## Identification of a crystal with a target formation energy among crystals that contain tantalum

Calculations with PBE in CP2K are used to search 9 crystals that contain tantalum for one with a formation energy of -0.3686 eV/atom, within 0.0300 eV/atom. Only one candidate is calculated at a time. The table below lists the mean nearest-neighbour distance of the candidates, taken from earlier calculations.

| candidate | mean nearest-neighbour distance (Å) |
|---|---|
| Zr4Ti3TaSi8 (Pm) | 2.5487 |
| Zr4HfTa2N7 (C2/m) | 2.2328 |
| TiTaSi2 (P-6m2) | 2.6647 |
| Ta2Co (I4/mcm) | 2.5700 |
| TiTaSi2 (Pmmm) | 2.5983 |
| Ta4Ge3 (R3m) | 2.8199 |
| Ta5NbC6 (Pmmm) | 2.2257 |
| Ta3Ir3SiGe2 (P-6) | 2.5197 |
| TaSnS2 (P6_3/mmc) | 2.5816 |

Earlier results for crystals that contain tantalum show that those with a larger mean nearest-neighbour distance mostly have a higher formation energy. This is used to guide the choice of the next candidate.

For Zr4HfTa2N7, taken first, the formation energy comes out as -1.6001 eV/atom. A value below the target calls for a crystal with a larger mean nearest-neighbour distance. The choice falls on TiTaSi2 (P-6m2) (2.6647 Å), which yields -0.3708 eV/atom. This crystal meets the target within the tolerance, and no further candidates are examined after two runs.